## Selecting one of the crystals that contain palladium by its Debye temperature

We search 8 crystals that contain palladium for a Debye temperature of 275 K, within 7 K. Each candidate is calculated in turn with PET-OMat-S in UPET. For each candidate, the mean nearest-neighbour distance from earlier calculations is shown in the table.

| candidate | mean nearest-neighbour distance (Å) |
|---|---|
| CoPdRuSi6 (P3m1) | 2.37 |
| CoNi6Pd (P4/mmm) | 2.48 |
| Co3Pd (R-3m) | 2.50 |
| Ni3Pd (R-3m) | 2.49 |
| Fe8Co4NiPd3 (Pmm2) | 2.52 |
| AlIn3Pd2 (Cmmm) | 2.68 |
| Ni4PdPt3Si8 (Pm) | 2.35 |
| PdP2 (Pa-3) | 2.27 |

Earlier results for crystals that contain palladium show that those with a larger mean nearest-neighbour distance mostly have a lower Debye temperature. This guides the choice.

1. We start with AlIn3Pd2, which gives 182 K.
2. Too low. Next is Fe8Co4NiPd3, whose mean nearest-neighbour distance is smaller at 2.52 Å. The result is 270 K.

This crystal matches the target. No further candidates are needed.